Using r2SCAN in VASP, I calculate the longitudinal speed of sound of one candidate at a time until one of 14 crystals of space group P4/mmm reaches 8.90 km/s, within 0.20 km/s.

Earlier calculations give the mean nearest-neighbour distance of each candidate, listed in the table below.

```
candidate  mean nearest-neighbour distance (Å)
CaSnSe2                                 2.9921
Hf3Pd5                                  2.7723
MgCd                                    3.0281
MnFe                                    2.4305
CsMg4As2P                               2.7787
ZrSiCN                                  2.1722
MnPt                                    2.7074
Al3Cu                                   2.6390
CaSnPb2                                 3.4382
Al4Ni3Ag                                2.5134
ZrAl                                    2.9901
ZrNbCN                                  2.2607
ZrMoCN                                  2.2184
PdPt                                    2.7743
```

Earlier results on crystals of space group P4/mmm link a larger mean nearest-neighbour distance to a lower longitudinal speed of sound in most cases, and I rely on that when picking candidates.

I start with ZrAl, whose longitudinal speed of sound comes out as 6.10 km/s. The value falls short of the target, so I move to Al4Ni3Ag, whose mean nearest-neighbour distance of 2.5134 Å is smaller. The calculation gives 6.28 km/s. The result lies below the target. Next I take ZrSiCN, with a smaller mean nearest-neighbour distance of 2.1722 Å, and obtain 8.83 km/s. This candidate is the one I wanted, found after three runs.